Which strain along [0001] under uniaxial stress brings the minimum direct gap of P (R-3m) to 2.846 eV, within 0.007 eV? vdW-DF2 calculations in VASP 6.6.1 give the answer. Calculations can be done at -1.2, 0, +1.2 and +2.4 % and at no other settings.

The first run, at +1.2 %, gives 2.868 eV. This is above the target. With a single run the direction is unclear, so -1.2 % is tried next: 2.796 eV. The linear estimate from the last two runs is about +0.5 %, so the next run is at 0 %, the nearest setting: 2.832 eV. The search ends without a match. Of 0 % and +1.2 %, whose results enclose the target 2.846 eV, 0 % is closer with 2.832 eV, but still outside tolerance. A linear estimate places the target at about +0.5 %.